Finding the share of In replaced by Ga at which In2HgSe4 (I-4) attains a target mean nearest-neighbour distance

The question here is at which share of In replaced by Ga the mean nearest-neighbour distance of In2HgSe4 (I-4) reaches 2.457 Å, within 0.006 Å. I answered it with PBEsol calculations in VASP. Only a fixed set of settings could be run, namely 0, 25, 50, 75 and 100 %.

The first run, at 75 %, gave 2.471 Å. The result lay above the target, and with only one run the direction was unclear. A run at 50 % gave 2.486 Å. According to a linear estimate, the target lies at about 98 %. The run at 100 %, as close to this as the settings allow, gave 2.457 Å. Since this value lies within the tolerance, no further runs were needed, and the search took three runs in total.

For reference, every run mentioned in this article appears in the table below, in the sequence in which it was made.

```
share replaced (%)  mean nearest-neighbour distance (Å)
75                                                2.471
50                                                2.486
100                                               2.457
```